## Among crystals of space group P3m1, one with the right effective electron mass

Among 14 crystals of space group P3m1, we look for one whose effective electron mass is 0.24 mₑ, give or take 0.02 mₑ, using LDA in GPAW 26.7.0 to calculate one candidate after another. Before these calculations, the crystal structures were relaxed with PBEsol.

The table shows the minimum direct gap for every candidate, taken from earlier calculations.

```
candidate   minimum direct gap (eV)
Ag2ICl                        0.686
Mg4SiSnO8                     2.899
Al3AsP2                       2.287
Mg7CdTe2S6                    0.603
Al2InAsP2                     1.515
Al6AsP5                       2.190
ZnBeHgTe3                     0.409
Ga3AlAs4                      0.550
ZrSi5C6                       0.884
YScInN3                       1.960
MgCdSe2                       1.158
GaBSbP                        0.929
ZnSiN2                        0.853
BeCdSeS                       0.865
```

Among crystals of space group P3m1, a larger minimum direct gap has mostly gone with a larger effective electron mass in earlier results, and the search uses this to pick candidates.

Calculated first, YScInN3 yields an effective electron mass of 0.47 mₑ.

The value is above the target, so the next choice is GaBSbP, with a smaller minimum direct gap of 0.929 eV, and it gives 0.36 mₑ.

Since the result is too high, the search turns to ZnBeHgTe3, whose minimum direct gap is smaller at 0.409 eV. Its result is 0.06 mₑ.

A straight-line estimate from the last two runs calls for a minimum direct gap of around 0.721 eV. Next comes Ag2ICl, the nearest remaining candidate at 0.686 eV, which gives 0.18 mₑ.

The last two results, taken along a straight line, suggest a minimum direct gap of about 0.825 eV. Among the remaining candidates, ZnSiN2 with 0.853 eV lies closest. Its result is 0.25 mₑ.

The answer is ZnSiN2: its value of 0.25 mₑ meets the target, found after five runs.